This section describes a search for the biaxial strain in the (001) plane that brings the minimum direct gap of TiPb9O11 (P4) to 1.935 eV, with a tolerance of 0.005 eV. All runs use LDA in CP2K 2026.2. The geometries are those obtained from an earlier relaxation with PBE+D3(BJ). Calculations can be performed only at -2.25, -1.5, -0.75 and 0 %.

The first run is made at 0 % and gives 1.831 eV. Because the first run was placed at the end of the available range and its value was too low, the search is restricted to the settings on one side. The next run uses −0.75 %, and 1.869 eV is obtained.

A straight line through the last two runs reaches the target at about −2.05 %. The nearest available setting, −2.25 %, is used next and gives 1.933 eV. The target is thereby met within the tolerance, so no further runs are made.